In this example, the question is which of 12 crystals that contain lead has a minimum direct gap of 2.603 eV, within 0.100 eV. We calculate the minimum direct gap for one candidate at a time, using HSE06@PBE in GPAW 26.7.0. For the geometry, the structures were taken as relaxed earlier with PBEsol.

To guide the choice, the table below gives the known mean atomic mass for every candidate.

| candidate | mean atomic mass (u) |
|---|---|
| LaNbPb2O6 (Amm2) | 74 |
| LaAlPbO4 (I4mm) | 62 |
| BaSn2PbO6 (P4/mmm) | 68 |
| Sr2HfPbO6 (I4/m) | 66 |
| Mg2Zn3PbTe6 (P3m1) | 101 |
| Sr2ZrPbO6 (Fm-3m) | 57 |
| SrZrHfPbO6 (F-43m) | 66 |
| Ba3Hf2PbO9 (P4/mmm) | 75 |
| Pb5SeS4 (Immm) | 124 |
| PbS (P6_3/mmc) | 120 |
| CsPbBr3 (Pnma) | 116 |
| Sr3Nb4Pb3S16 (C2/m) | 68 |

For crystals that contain lead, earlier results show a common pattern: when the mean atomic mass is higher, the minimum direct gap is mostly smaller. Let's use that to pick candidates. First on the list is Pb5SeS4, which gives a minimum direct gap of 0.612 eV. This is too low, so a crystal with a lower mean atomic mass is taken next: Ba3Hf2PbO9, with 75 u. It gives 2.651 eV. That value is close enough to the target of 2.603 eV, and this crystal is the one the search was after. It took two runs.